Among 10 crystals of three elements, we look for a minimum direct gap of 1.1 eV within 0.1 eV, running r2SCAN+rVV10 calculations in VASP for one candidate at a time. A relaxation with r2SCAN+D3(BJ) provides the crystal structures for these calculations. For every candidate, the mean atomic mass is known in advance. The table lists it.

| candidate | structure | mean atomic mass (u) |
|---|---|---|
| ZnHgSe2 | P-3m1 | 106 |
| Al8Se5S3 | Cm | 44 |
| HfSeS | P2/m | 97 |
| WMo3S8 | Cm | 61 |
| H4C8N | P-1 | 9 |
| Ga3InSe4 | Cm | 80 |
| Ga2Ge4O11 | P-1 | 36 |
| ZrPtSe4 | P2/m | 100 |
| W2Se3S | P3m1 | 106 |
| H2SeO4 | P2_12_12_1 | 21 |

The choice follows a trend from earlier results for crystals of three elements: where the mean atomic mass is higher, the minimum direct gap is mostly smaller. First we calculate H4C8N and obtain 1.6 eV. The last value lies above the target, so the next candidate needs a higher mean atomic mass. We choose Ga2Ge4O11 (36 u), which gives 2.6 eV. For Ga2Ge4O11, the value moves the wrong way despite its mean atomic mass. So mean atomic mass is not the only factor, and the search continues. We are above the target and move to a higher mean atomic mass: HfSeS, at 97 u, yields 1.1 eV. The result identifies this crystal as the one sought, which completes the search.